# Finding the share of Zn replaced by Mg that gives ZnAu (CsCl type) a target lattice parameter c

At which share of Zn replaced by Mg does ZnAu (CsCl type) attain a lattice parameter c of 5.52 Å, within 0.01 Å? PBEsol calculations in Quantum ESPRESSO address this. The accessible settings are limited to 0, 33.3, 66.7 and 100 %.

A first calculation at 66.7 % returns 5.56 Å. This is too high, and one run does not indicate the direction, so a second run at 100 % follows. It gives 5.64 Å. The last step went the wrong way, so 33.3 %, on the other side, is next. It gives 5.52 Å. The result agrees with the target of 5.52 Å within the tolerance, and the search is complete.